Among 9 crystals that contain gallium, the one sought has a band gap of 1.001 eV, allowing 0.060 eV. Its band gap is obtained candidate by candidate with PBE+SOC in GPAW 26.7.0. Relaxed structures served as input, obtained beforehand with PBEsol.

For every candidate the mean atomic mass is already available:

\begin{tabular}{lr}
\hline
candidate & mean atomic mass (u) \\
\hline
Ga3Pt2 (P-3m1) & 120 \\
Ga2AsP (R3m) & 61 \\
GaAlN2 (P3m1) & 31 \\
GaIn2P3 (Imm2) & 65 \\
GaInAsP (P3m1) & 73 \\
GaInAsN (P3m1) & 68 \\
Ga2InAs3 (I-4m2) & 80 \\
AlGaInN3 (P3m1) & 42 \\
Ga2AsP (R-3m) & 61 \\
\hline
\end{tabular}

In earlier results for crystals that contain gallium, crystals whose mean atomic mass is higher mostly had a smaller band gap. The search follows this rule within the family.

1. A first calculation, for Ga3Pt2, yields 0.000 eV.
2. Since the result falls short of the target, Ga2InAs3 follows, its mean atomic mass being lower at 80 u. The result is 0.000 eV.
3. With the result too low, Ga2AsP (R3m) is chosen for its lower mean atomic mass of 61 u. It returns 0.975 eV.

This is the crystal the search was looking for, found after three runs.